### Selecting among crystals of space group Pmc2_1 by minimum direct gap

The aim was to identify which of 13 crystals of space group Pmc2_1 had a minimum direct gap of 0.574 eV within 0.090 eV. Candidates were calculated one after the other with PBE in VASP. Prior calculations supplied the volume per atom for the candidates, which is tabulated as follows.

```json
[
  {"candidate": "YGaN2", "volume per atom (Å³)": 14.736},
  {"candidate": "Cu2IBr", "volume per atom (Å³)": 25.801},
  {"candidate": "LiTeH", "volume per atom (Å³)": 23.710},
  {"candidate": "GaAlP2", "volume per atom (Å³)": 20.874},
  {"candidate": "BiSbTe3", "volume per atom (Å³)": 36.922},
  {"candidate": "Cu2ICl", "volume per atom (Å³)": 23.946},
  {"candidate": "VGaO4", "volume per atom (Å³)": 11.466},
  {"candidate": "LiHO", "volume per atom (Å³)": 7.931},
  {"candidate": "AlGaPN", "volume per atom (Å³)": 15.409},
  {"candidate": "InAlN2", "volume per atom (Å³)": 13.098},
  {"candidate": "LuNbO4", "volume per atom (Å³)": 12.193},
  {"candidate": "TaGaO4", "volume per atom (Å³)": 12.691},
  {"candidate": "MgZnTe2", "volume per atom (Å³)": 32.015}
]
```

Among crystals of space group Pmc2_1, a larger volume per atom had mostly gone with a smaller minimum direct gap in earlier results, and this was used to select the next candidate.

The calculation for TaGaO4, the first candidate, yielded 2.938 eV. As the result was too high, MgZnTe2 followed, with a larger volume per atom of 32.015 Å³. It gave 1.538 eV. The result exceeded the target, so a candidate with a larger volume per atom was calculated next. For BiSbTe3, with 36.922 Å³, the result was 0.633 eV. This crystal was therefore identified as the one sought, and the search ended after three runs.